# Selecting one of the crystals of space group Cmcm by its entropy at 298 K

The question was which of 14 crystals of space group Cmcm had an entropy at 298 K of 20.45 J/(K·mol of atoms), within 1.00 J/(K·mol of atoms). The entropy at 298 K was calculated with PBEsol in VASP 6.6.1, one candidate at a time.

The mean atomic mass of each candidate was already known and is listed in the following table.

| candidate | mean atomic mass (u) |
|---|---|
| NbB | 51.9 |
| TiSi | 38.0 |
| Al2Cu | 39.2 |
| HfAl | 102.7 |
| CdSO4 | 34.7 |
| InCl | 75.1 |
| CaSn | 79.4 |
| YGa | 79.3 |
| LaPt | 167.0 |
| HfSi2 | 78.2 |
| ScVO4 | 26.6 |
| VGaO4 | 30.8 |
| ZrSi2 | 49.1 |
| VAlO4 | 23.7 |

The selection was guided by earlier results for crystals of space group Cmcm, in which the entropy at 298 K was mostly higher where the mean atomic mass was higher. The first crystal calculated was InCl. Its entropy at 298 K came out at 51.82 J/(K·mol of atoms). As the value was above the target, VAlO4 was calculated next, having a lower mean atomic mass, 23.7 u. It gave 14.21 J/(K·mol of atoms). By a linear estimate through the last two results, the target lay at a mean atomic mass of about 32.2 u. Of those not yet calculated, VGaO4, at 30.8 u, came closest. It gave 17.22 J/(K·mol of atoms). The value lay below the target. The next candidate therefore had a higher mean atomic mass: Al2Cu, with 39.2 u, which gave 31.71 J/(K·mol of atoms). The value lay above the target. The next candidate therefore had a lower mean atomic mass: CdSO4, with 34.7 u, which gave 20.87 J/(K·mol of atoms). The search ended with CdSO4, whose value of 20.87 J/(K·mol of atoms) was close enough to 20.45 J/(K·mol of atoms).